# Crystals that contain tungsten: search by mean nearest-neighbour distance

Among 14 crystals that contain tungsten, we look for a mean nearest-neighbour distance of 1.7130 Å, within 0.0300 Å. One candidate at a time, PET-OMAD-S+D3(BJ) calculations in UPET 0.3.1 give the mean nearest-neighbour distance.

For each candidate we already know the mean atomic mass, as listed below.

```
candidate  structure  mean atomic mass (u)
WSeS             R3m                 98.29
W3MoSe2S6         Cm                 83.15
WMoSe4          Pmmn                 99.28
WSiO5           I4mm                 41.70
WTeS              Cm                114.50
W2Mo2Se7S       P3m1                 95.37
W4SeS7            Pm                 86.56
GaWBiO6         P312                 62.06
W3MoO8         P-6m2                 64.62
WMoTeSe3        P3m1                107.38
W5Se4S6           Cm                 95.16
WSeS            Imm2                 98.29
W3MoSe5S3         Cm                 94.88
WSnO5           I4mm                 54.65
```

Among crystals that contain tungsten, a higher mean atomic mass mostly goes with a larger mean nearest-neighbour distance, according to earlier results. This guides which candidate we try.

1. First comes WSeS (Imm2), with a result of 2.4266 Å.
2. This is too high, so we move to a crystal with a lower mean atomic mass: WSiO5, with 41.70 u. It gives 1.7135 Å.

That makes this crystal the one we want, and we stop here.